Using Tersoff in LAMMPS, runs at several settings of the biaxial strain in the (0001) plane are made until the minimum optical phonon frequency of Si3Ge (R3m) lies within 0.60 cm⁻¹ of 137.89 cm⁻¹. Calculations are available only at -2.4, -1.2, 0, +1.2 and +2.4 %.

A first calculation at +1.2 % gives 141.32 cm⁻¹. The result is too high. With only one point the direction is unknown, so the next run is at 0 %, giving 144.28 cm⁻¹. Drawing a straight line through the last two results gives about +2.6 % for the target. We use +2.4 %, the nearest available setting, and obtain 138.30 cm⁻¹. The target value 137.89 cm⁻¹ is reached within the tolerance, which ends the search.